Finding a set elastic constant C12 among crystals that contain scandium

Search over 13 crystals that contain scandium for an elastic constant C12 of 142.13 GPa, within 6.00 GPa. Method: LDA. Program: CP2K. One candidate per run.

Mean nearest-neighbour distance for each candidate, from earlier calculations:

<table>
<tr><th>candidate</th><th>mean nearest-neighbour distance (Å)</th></tr>
<tr><td>Sc4CN3 (Pm-3m)</td><td>2.236</td></tr>
<tr><td>ScAlN2 (P4/mmm)</td><td>2.128</td></tr>
<tr><td>YScAs2 (P4/mmm)</td><td>2.768</td></tr>
<tr><td>ScP (rock salt)</td><td>2.603</td></tr>
<tr><td>KScTe2 (R-3m)</td><td>3.022</td></tr>
<tr><td>ScZnInO4 (R3m)</td><td>2.011</td></tr>
<tr><td>ScGaN2 (P4/mmm)</td><td>2.164</td></tr>
<tr><td>ScInGeTe4 (R3m)</td><td>2.833</td></tr>
<tr><td>Sc3SnB (Pm-3m)</td><td>2.464</td></tr>
<tr><td>Sc2Te2Se (R3m)</td><td>2.743</td></tr>
<tr><td>ScAlBi2O6 (P-6m2)</td><td>2.030</td></tr>
<tr><td>ScAlIn2O6 (P-6m2)</td><td>1.985</td></tr>
<tr><td>ScBSe3 (I-4m2)</td><td>2.283</td></tr>
</table>

For crystals that contain scandium, earlier results indicate that the elastic constant C12 is mostly lower where the mean nearest-neighbour distance is larger. The search uses this to decide which candidate to try.

1. The first candidate is Sc2Te2Se. Its elastic constant C12 is 23.48 GPa.
2. That is too low. So the next candidate has a smaller mean nearest-neighbour distance: ScAlIn2O6, with 1.985 Å. It gives 170.43 GPa.
3. The last two results, joined by a straight line, point to a mean nearest-neighbour distance of about 2.131 Å. ScAlN2, at 2.128 Å, is the closest left. It gives 68.38 GPa.
4. A linear estimate from the last two results gives a mean nearest-neighbour distance of about 2.025 Å. The nearest candidate left is ScAlBi2O6 (2.030 Å). Result: 139.00 GPa.

That matches 142.13 GPa. Search done after four runs.